## Tuning the birefringence of BaZrO3 (cubic perovskite) by biaxial strain in the (111) plane

The study seeks the biaxial strain in the (111) plane at which BaZrO3 (cubic perovskite) has a birefringence of -0.024, within 0.002. We run PBE in VASP 6.6.1 to find it. Runs are available at -2, -1, 0 and +2 % and at no other setting.

We start at 0 % and obtain 0.000. The result is too high. One point does not fix the direction, so we test +2 %, which yields -0.024. That meets the target of -0.024 within the tolerance, and the search stops after two runs.